# Biaxial strain in the (010) plane as a means of setting the volume per atom of TaNbN2 (Cm)

The aim is to determine the biaxial strain in the (010) plane for which TaNbN2 (Cm) attains a volume per atom of 12.752 Å³, within a tolerance of 0.010 Å³. The calculations are carried out in VASP with r2SCAN. Calculations are available only at the following settings: -3, -2, -1 and 0 %.

The first run, at -3 %, gives 12.670 Å³.

So far the result is too low. It is known that stretching a crystal usually gives it more volume. The search therefore moves to -1 %, which yields 12.848 Å³.

A linear estimate based on the last two results places the target near -2.1 %. The closest setting that can be used is -2 %, and it yields 12.752 Å³.

This value meets the target of 12.752 Å³ within the tolerance, which concludes the search.